Tuning the volume per atom of VWN2 (Imm2) by strain along [100] under uniaxial stress

This search concerned the strain along [100] under uniaxial stress needed for VWN2 (Imm2) to reach a volume per atom of 9.15 Å³, within 0.01 Å³. The volume per atom was calculated with PBEsol, using SIESTA. Only the settings -3, -2, -1 and 0 % were available for the runs.

The search began at 0 %, which gave 9.33 Å³. The value so far was too high. Since stretching a crystal usually gives it more volume, the next run used -2 %, which gave 9.21 Å³. Drawing a straight line through the last two results placed the target near -3.0 %. The closest setting available was -3 %, and it gave 9.15 Å³. The result lay within the tolerance of the target, so the search for 9.15 Å³ was complete after three runs.